At which share of Ti replaced by Nb does the lattice parameter a of TiC (rock salt) reach 4.363 Å, within 0.008 Å? Calculations with PBEsol in Quantum ESPRESSO answer this. The data set covers 0, 25, 50, 75 and 100 % and no other settings.

At 100 %, the first run gives 4.448 Å. At the end setting of the first run, the value was too high. So the search can only move one way. 75 % comes next, with a result of 4.413 Å. By a straight line through the last two points, the target lies at about 39 %. Nearest setting: 50 %. Result: 4.378 Å. Still short of the target. We continue in the same direction to 25 %, which gives 4.337 Å. There is no setting within the tolerance. The target, 4.363 Å, lies between the results for 25 % and 50 %. No other setting falls between these two. Of the two, 50 % is closer, with 4.378 Å. A linear estimate for the target is about 41 %.